### Biaxial strain in the (0001) plane and the in-plane stress of Nd2SeO2 (P-3m1)

This section determines the biaxial strain in the (0001) plane at which the in-plane stress of Nd2SeO2 (P-3m1) reaches 1.68 GPa, within 0.30 GPa, using PBE calculations in VASP. Calculations are available only at the settings -2, -1, +1 and +2 %.

Starting at +2 %, the calculation returns 3.31 GPa.

It is known that more stretching needs more tensile stress. As the result so far is too high, the search moves to +1 %, where the value is 1.61 GPa.

This satisfies the tolerance, which concludes the search.